## Search of crystals that contain chlorine for a target band gap

The search covers 9 crystals that contain chlorine. Target: a band gap of 6.930 eV, tolerance 0.200 eV. Each candidate is calculated separately with PBE0@PBE in GPAW. The crystal structures were relaxed beforehand with a different method, r2SCAN. The candidates and their known mean atomic mass values are as follows.

| candidate | structure | mean atomic mass (u) |
|---|---|---|
| CsMgCl3 | R-3m | 52.7 |
| PbBrCl | P4/nmm | 107.5 |
| PbClF | P4/nmm | 87.2 |
| Na2Hf3Cl8 | R3m | 66.5 |
| Li2ICl | P4/mmm | 44.1 |
| PbCl2 | Pnma | 92.7 |
| BaCl2 | Pnma | 69.4 |
| CsNaCl2 | Cmcm | 56.7 |
| K2SnI4BrCl | I4mm | 91.1 |

Guide for crystals that contain chlorine: a higher mean atomic mass mostly means a smaller band gap, according to earlier results.

Starting with K2SnI4BrCl, the calculated band gap is 2.003 eV. To raise the value, a crystal with a lower mean atomic mass is taken: CsMgCl3, at 52.7 u. Its result is 7.186 eV. Joining the last two results by a straight line gives a mean atomic mass of roughly 54.6 u for the target. The closest candidate left is CsNaCl2, with 56.7 u. It gives 6.869 eV. The target of 6.930 eV is met by this crystal, and the search stops here.